# Finding the share of Mo replaced by Fe that gives TaMo (Cmmm) a target lattice parameter b

We want to find the share of Mo replaced by Fe that brings the lattice parameter b of TaMo (Cmmm) to 4.6361 Å, give or take 0.0009 Å, using PET-OMat-S in UPET 0.3.1. Runs can be done at 0, 6.25, 12.5 and 25 %, but not at any setting in between or beyond.

The search begins at 12.5 %, with a result of 4.6520 Å.

We are above the target, and with only one run we cannot say which way to go. Trying 6.25 % gives 4.6533 Å.

Going this way did not help, so we try the other side at 25 % and get 4.6363 Å.

This lies within the tolerance, and we stop here after three runs.